Which of 11 crystals that contain tellurium reaches a volume per atom of 26.49 Å³, within 0.10 Å³? To answer this, the volume per atom is calculated with PBEsol in VASP 6.6.1, one candidate after another. The search can draw on the mean atomic mass, known for every candidate and set out in the table below.

```json
[
  {"candidate": "Rb2Cu2TeSe", "structure": "P4mm", "mean atomic mass (u)": 84.10},
  {"candidate": "Zn4Te3Se", "structure": "Amm2", "mean atomic mass (u)": 90.41},
  {"candidate": "MnCu2SnTe4", "structure": "I-42m", "mean atomic mass (u)": 101.39},
  {"candidate": "MgSnTeS", "structure": "P4/mmm", "mean atomic mass (u)": 75.67},
  {"candidate": "TiSn3Te4S4", "structure": "C2/m", "mean atomic mass (u)": 86.89},
  {"candidate": "Zn3BeTe4", "structure": "R3m", "mean atomic mass (u)": 89.44},
  {"candidate": "In2TeS", "structure": "Fmmm", "mean atomic mass (u)": 97.32},
  {"candidate": "AlGaTe3", "structure": "Cm", "mean atomic mass (u)": 95.90},
  {"candidate": "Cu3TeSe", "structure": "Pmm2", "mean atomic mass (u)": 79.44},
  {"candidate": "ScNbSiGeTe8", "structure": "Cm", "mean atomic mass (u)": 104.95},
  {"candidate": "ZnCd3Te4", "structure": "Cm", "mean atomic mass (u)": 114.13}
]
```

The choice of candidates is guided by earlier results for crystals that contain tellurium, in which the volume per atom is mostly larger where the mean atomic mass is higher. The search opens with Cu3TeSe, for which the volume per atom comes to 17.45 Å³. The result lies below the target, so the next candidate should have a higher mean atomic mass. This is ScNbSiGeTe8, whose mean atomic mass is 104.95 u, and it yields 27.34 Å³. The last two results, joined by a straight line, point to a mean atomic mass of about 102.76 u. The search therefore continues with MnCu2SnTe4, whose mean atomic mass of 101.39 u is the closest among those left, and obtains 28.18 Å³. With MnCu2SnTe4, the result moves away from the target rather than towards it, indicating that the mean atomic mass is not the whole story. The search continues with the remaining candidates. With the value too high, the next choice is AlGaTe3, which has a lower mean atomic mass of 95.90 u and gives 28.21 Å³. Against the rule of thumb, AlGaTe3 takes the value further from the target, so the mean atomic mass evidently does not decide the outcome on its own. The search goes on from here. Because the value exceeds the target, Zn4Te3Se is tried next, since its mean atomic mass of 90.41 u is lower. It returns 26.53 Å³. The search therefore ends with this crystal, which matches the target of 26.49 Å³ after five runs.